Single layers screened for electron affinity

The task is to find which of 9 single layers has an electron affinity of 4.686 eV, within 0.040 eV. The electron affinity is calculated for one candidate at a time with HSE06 in the unnamed code. The crystal structures had been relaxed with r2SCAN+rVV10 before these calculations.

Values of band gap for each candidate, from earlier calculations, are listed below.

```
candidate	band gap (eV)
ScInTe3	1.3
Ag2WSe4	1.9
SnTe	1.1
PdN2O6	3.7
MnSb2F12	4.6
ZnMoO4	4.5
WMoTe4	1.5
Sn3Se3S	0.8
CoMoTeO6	3.4
```

Among single layers, a larger band gap has mostly been found together with a larger electron affinity in earlier results. This trend is used to select candidates. Sn3Se3S is calculated first and gives 4.372 eV. Below target. Next is WMoTe4, with a larger band gap (1.5 eV). Result: 3.615 eV. For WMoTe4, the value shifted in the wrong direction. The band gap therefore does not determine the result alone, and further candidates are needed. Since the value is below the target, PdN2O6 is chosen next for its larger band gap of 3.7 eV. It yields 4.667 eV. With 4.667 eV, PdN2O6 meets the target. No further candidates are calculated.